This section determines the biaxial strain in its plane at which MoS2 (single layer) attains an electron affinity of 4.105 eV, within 0.030 eV, using HSE06@PBE calculations carried out in GPAW. Geometries were taken from an earlier relaxation with PBE. Calculations are available at -2.4, -1.2, 0, +1.2 and +2.4 % and at no other settings.

The first run, at 0 %, gives 3.886 eV. With only one value, and that one below the target, the direction of the next step is not yet known. A run at +1.2 % is therefore added, giving 4.097 eV. Here the result agrees with the target of 4.105 eV to within the tolerance, and the search closes after two runs.